## Screening crystals that contain sulfur by band gap

We search 13 crystals that contain sulfur for a band gap of 0.71 eV within 0.04 eV, calculating each candidate separately with WC in Quantum ESPRESSO 7.5. A prior relaxation with HSE06 provides the crystal structures for these calculations. The mean atomic mass is available in advance for every candidate and appears in the table below.

| candidate | structure | mean atomic mass (u) |
|---|---|---|
| ZnAg2SnS4 | I-4 | 66 |
| Zn2InCuS4 | I-42m | 55 |
| CuAgHgSiS4 | I-4 | 66 |
| GaCuS2 | I-42d | 49 |
| MgCuAgSiS4 | I-4 | 44 |
| MgPb2SeS2 | I4/mmm | 97 |
| CuInS2 | I-42d | 61 |
| Cu2ZnSnS4 | I-4 | 55 |
| MgSn2SeS2 | I4/mmm | 67 |
| ScCuS2 | I-42d | 43 |
| MgGe2SeS2 | I4/mmm | 52 |
| ZnCuAgSnS4 | I-4 | 60 |
| ZnCuAgSiS4 | I-4 | 49 |

Among crystals that contain sulfur, a higher mean atomic mass mostly goes with a smaller band gap, according to earlier results. The search uses this to pick candidates. ZnAg2SnS4 comes first and gives a band gap of 0.46 eV. The result falls short of the target. We pick Zn2InCuS4, with a lower mean atomic mass of 55 u, and obtain 0.66 eV. A linear estimate through the last two results gives a mean atomic mass of about 52 u for the target. MgGe2SeS2, at 52 u, comes closest among those left and yields 0.52 eV. Contrary to the rule of thumb, MgGe2SeS2 moves the result away from the target, so the mean atomic mass does not tell the whole story. To raise the value, the next candidate is MgCuAgSiS4, with a lower mean atomic mass of 44 u. It gives 1.37 eV. Since the value is too high, we move to a higher mean atomic mass and calculate GaCuS2 (49 u), which yields 0.72 eV. This is the crystal the search looks for, so the search stops.